Calculations with LAK in VASP 6.6.1 are used to find, among 8 crystals that contain germanium, a crystal whose band gap equals 1.129 eV to within 0.100 eV. Only one candidate is calculated at a time. The following table lists the mean nearest-neighbour distance of the candidates as determined in earlier calculations.

```
candidate              mean nearest-neighbour distance (Å)
MgGeN2 (I-42d)                                       1.942
Si3GeO8 (P2)                                         1.773
Ti2TaPd3Ge3 (Amm2)                                   2.582
CaCo2Ge2 (I4/mmm)                                    2.501
NbWSi2Ge2 (Cmmm)                                     2.685
TiPtGe (half-Heusler)                                2.598
Si7Ge (P-4m2)                                        2.375
K2BaGeO4 (I-4)                                       2.124
```

Among crystals that contain germanium, earlier results indicate that the band gap is mostly smaller where the mean nearest-neighbour distance is larger. This trend was used in selecting candidates.

1. The search is started with Ti2TaPd3Ge3, which gives 0.000 eV.
2. With the result below the target, Si7Ge is selected next for its smaller mean nearest-neighbour distance of 2.375 Å. This yields 1.111 eV.

This crystal is thus the one sought, and no further candidates were calculated. In total, two runs were made.